Which of 11 crystals that contain antimony has a Debye temperature of 431.29 K, within 8.00 K? We calculate the Debye temperature one candidate at a time with PET-OMAD-S in UPET 0.3.1.

The table below gives the volume per atom of each candidate, taken from earlier calculations.

| candidate | structure | volume per atom (Å³) |
|---|---|---|
| ZnSiSbAs | I2_12_12_1 | 24.140 |
| BSb | zinc blende | 17.813 |
| Mg3SbAs | C2/m | 23.425 |
| GaSbP6 | R3m | 18.842 |
| AlBSbP | R3m | 19.204 |
| BaLiSb | P6_3/mmc | 30.751 |
| GaBiSbP | Pmm2 | 26.967 |
| Al2SbAs | R3m | 25.933 |
| In4SbAsP2 | Cm | 28.171 |
| PdSb2 | Pa-3 | 22.526 |
| GaIn2SbAs2 | I-4m2 | 28.299 |

For crystals that contain antimony, earlier results indicate that the Debye temperature is mostly lower where the volume per atom is larger, and the search made use of this. The search starts with Mg3SbAs, for which the Debye temperature is 269.07 K. The value falls short of the target, so the next candidate has a smaller volume per atom. This is BSb, with 17.813 Å³, and it gives 427.11 K. This is the crystal that was sought, and the search ends here.